This entry records the search for a crystal, among 11 crystals of four elements, with a volume per atom of 11.23 Å³, within 0.50 Å³. The volume per atom is calculated with r2SCAN+D3(BJ) in the unnamed code, one candidate at a time.

The mean atomic mass of each candidate is already known and is listed below.

```
candidate	structure	mean atomic mass (u)
CaMgC2O6	R-3	18.44
Re2Mo2SeS7	P3m1	72.31
ZnBeTeSe	Pmm2	70.24
In3BSb2N2	Pm	78.35
CaCdC2O6	R-3	27.25
Ga3BSb2N2	Pm	61.44
ZnBeTeSe	Ima2	70.24
TiMoSe2S2	P3m1	60.98
ZnBeTeSe	I-4m2	70.24
Ti2Sn2SeS7	P3m1	53.05
Li6Si2SnF18	P3	20.68
```

In earlier results for crystals of four elements, those with a higher mean atomic mass have, for the most part, a larger volume per atom. The selection of candidates takes this into account. The initial calculation, for In3BSb2N2, returns 20.61 Å³. That is too high, so the next candidate has a lower mean atomic mass: CaCdC2O6, at 27.25 u. It gives 11.75 Å³. The straight line defined by the last two results meets the target at a mean atomic mass of approximately 24.25 u. The next calculation is therefore for Li6Si2SnF18, whose mean atomic mass of 20.68 u is the closest available, and it gives 10.01 Å³. The search ends here without a match. Judging by the results obtained so far and by the rule that guided the search, the crystal sought should have a mean atomic mass between 20.68 u and 27.25 u, yet none of the candidates not yet computed falls within that interval. The closest value found was that of CaCdC2O6, at 11.75 Å³.